# Tuning of the Young's modulus of AlIn5P6 (Pmm2) by share of P replaced by As

For AlIn5P6 (Pmm2), the share of P replaced by As giving a Young's modulus of 78.1 GPa within 0.9 GPa is located with PBEsol calculations in VASP 6.6.1. Results can be obtained at 0, 33.3, 66.7, 83.3 and 100 % and at no intermediate or additional settings.

Starting at 33.3 %, the result is 83.6 GPa. The value is too high. To find which way to go, a run at 66.7 % is made, giving 78.2 GPa. This is within the tolerance, and the search ends.